Which of 9 films that contain barium reaches an electron affinity of 1.2 eV, to within 0.1 eV? Candidates are calculated in turn with HSE06@PBE in GPAW. The crystal structures had been relaxed beforehand with PBEsol.

Earlier calculations provide the band gap of all candidates, as summarized below.

| candidate | crystal structure | film | band gap (eV) |
|---|---|---|---|
| BaTlSiH(11-20) | P3m1 | 11.3 Å | 0.803 |
| Ba2LiReO6(110) | Fm-3m | 11.4 Å | 3.339 |
| Ba2CaB2O6(100) | C2/m | 4.2 Å | 3.731 |
| BaHCl(100) | P4/nmm | 4.3 Å | 4.985 |
| BaSe(001) | rock salt | 9.8 Å | 2.773 |
| BaCa2S3(11-20) | P-3m1 | 8.3 Å | 3.295 |
| BaCa2F6(10-10) | P-3m1 | 14.0 Å | 7.555 |
| BaTe(110) | – | 10 Å, Ba at the surface | 2.252 |
| BaS2(010) | C2/c | 7.0 Å | 2.229 |

For films that contain barium, earlier results link a larger band gap with a smaller electron affinity in most cases, which indicates where to look next.

First, Ba2LiReO6(110) is calculated, giving an electron affinity of 3.4 eV. This is too high, so a crystal with a larger band gap is next: BaCa2F6(10-10), with 7.555 eV. It gives 1.0 eV. A value that is too low calls for a smaller band gap, so BaHCl(100), whose band gap is 4.985 eV, is calculated next, giving 1.1 eV. This crystal is the one sought, which ends the search after three runs.